Data for films that contain aluminium: locating a given electron affinity

Among 11 films that contain aluminium, one with an electron affinity of 2.1 eV is wanted, to within 0.1 eV. The electron affinity is obtained for each candidate in turn with PBE, using Quantum ESPRESSO.

For each candidate, the band gap is already known from previous calculations and is tabulated below.

```
candidate             crystal structure                     film  band gap (eV)
Sc3Al2N5(010)                      Immm                    6.6 Å            0.8
AlInSe3(10-10)                      R32                    5.9 Å            1.2
Al3In3Sb2AsP3(10-10)               P31m                   12.6 Å            0.7
AlGaO3(100)                        C2/m                    5.2 Å            2.3
AlB2P3(11-20)                      P3m1                    8.5 Å            0.5
AlInCu2Se4(11-20)                 P-3m1                    9.9 Å            0.6
Sc2Al5N7(0001)                        –  15 Å, Sc at the surface            2.2
Al5AsP3N(100)                         –    8 Å, N at the surface            1.3
Sc2Al3N5(11-20)                       –   8 Å, Sc at the surface            1.9
AlGa4P5(100)                      I-4m2                    3.9 Å            2.0
Al2O3(100)                         Pbcn                    7.1 Å            4.0
```

Earlier results for films that contain aluminium show that those with a larger band gap mostly have a smaller electron affinity. This trend, which holds for films that contain aluminium, guides the choice of candidates.

First, AlInCu2Se4(11-20) is calculated, giving an electron affinity of 4.9 eV. Too high, so the search moves to a larger band gap. AlGaO3(100), at 2.3 eV, yields 4.4 eV. Since the result exceeds the target, Al2O3(100) is chosen next for its larger band gap of 4.0 eV. Its value is 2.1 eV. Being within the tolerance, this crystal satisfies the search, and no further candidates are examined.